This search looks for the biaxial strain in the (001) plane at which the volume per atom of TiH (P4_2/mmc) comes to 10.26 Å³, to within 0.03 Å³. PW91 calculations, run in SIESTA. The available settings are -1.5, 0, +1.5 and +3 %, and no others can be run.

Starting at 0 %: 10.03 Å³.

Current result: too low. Because stretching a crystal usually gives it more volume, +1.5 % is the setting to try next. The run gives 10.18 Å³.

Drawing a line through the last two results gives about +2.3 %. At +3 % the result is 10.32 Å³.

The target of 10.26 Å³ is bracketed by the neighbouring settings +1.5 % and +3 %, yet both results miss the tolerance. The nearer one is +3 %, giving 10.32 Å³. A straight line between them reaches 10.26 Å³ at about +2.4 %. No available setting meets the target.

For reference, the full sequence of runs is collected in the following table.

| strain (%) | volume per atom (Å³) |
|---|---|
| 0 | 10.03 |
| 1.5 | 10.18 |
| 3 | 10.32 |